Among 10 crystals that contain platinum, we seek one whose density of states near the Fermi level equals 0.29 states/eV per atom within 0.04 states/eV per atom, evaluating the candidates one after another with PBEsol in CP2K. All structures had previously been relaxed with r2SCAN, a different method from the one used for the properties.

Each candidate's mean atomic mass, already known, appears in the table below.

```
candidate,mean atomic mass (u)
Ni2PtIrSi4 (Pm),77.1
VPt (Pmma),123.0
SrPt2BiP (I4mm),143.5
Nb6AuPt (Pm-3),118.7
PtW2Si3 (Cm),107.8
Al3NiCuPt (Amm2),66.4
MnPtGe (P4_2/mmc),107.5
NiPtRu2Si4 (Pm),71.0
Nb6GaPt (Pm-3),102.8
Al3Pt (P6_3/mmc),69.0
```

The choice of candidates was guided by earlier results for crystals that contain platinum, in which a higher mean atomic mass mostly came with a higher density of states near the Fermi level.

The search starts with Nb6AuPt, for which the density of states near the Fermi level is 1.19 states/eV per atom.

The value exceeds the target, so the next candidate has a lower mean atomic mass. This is Al3NiCuPt, with 66.4 u, and it gives 0.32 states/eV per atom.

The search thus ends with this crystal as the one that was sought.